This section locates, by PET-OMAD-S calculations in UPET, the share of Se replaced by S for which the lattice parameter a of InSe (single layer) equals 3.9282 Å within 0.0080 Å. Calculations are available only at 0, 25, 50, 75 and 100 %.

The first run, at 100 %, gives 3.8553 Å.

Starting from an extreme setting, the first run fell short of the target. With one side of the range excluded, 50 % was chosen next and gave 3.9329 Å.

The result meets the target of 3.9282 Å within the tolerance, ending the search after two runs.